I looked for a crystal among 11 crystals of space group Cm that contain sulfur with a formation energy of −1.32 eV/atom within 0.03 eV/atom, calculating one candidate at a time with r2SCAN in GPAW.

The candidates and their known mean atomic masses are as follows.

\begin{tabular}{lr}
\hline
candidate & mean atomic mass (u) \\
\hline
Zn4CdSeS4 & 58 \\
MgZn2CdSeS3 & 55 \\
GaAgHg2Se3S & 106 \\
GaCuHg2Se3S & 100 \\
In2Ge2Te4S & 102 \\
ScAl2InS6 & 41 \\
Ge3Sb2Te3Se2S & 94 \\
Zn4Be2Cd3Hg3S12 & 67 \\
SnPb5Se3S3 & 124 \\
GaAuHg2Se3S & 117 \\
Hf2Pt2SeS7 & 88 \\
\hline
\end{tabular}

The choice of candidates rests on earlier results for crystals of space group Cm that contain sulfur: those with a higher mean atomic mass mostly have a higher formation energy.

GaCuHg2Se3S comes first. The calculation gives −0.43 eV/atom.

The result is above the target, so I took ScAl2InS6, with a lower mean atomic mass of 41 u. It gives −1.33 eV/atom.

This is the crystal in question. The search is finished after two runs.